For AlGa3AsP3 (Cm), the strain along [010] under uniaxial stress is sought at which the density comes to 4.10 g/cm³ (within 0.01 g/cm³). The runs use PBEsol in Quantum ESPRESSO. Runs are possible only at the following settings: -3, -1.5, 0, +1.5 and +3 %.

Starting at 0 %, the result is 4.03 g/cm³.

The result so far is too low. As stretching a crystal usually lowers its density, the search moves to -1.5 %, which yields 4.07 g/cm³.

The last two runs give a linear estimate of about -2.6 %. At -3 %, the nearest available setting, the result is 4.10 g/cm³.

This matches the target of 4.10 g/cm³ within the tolerance, so the search ends after three runs.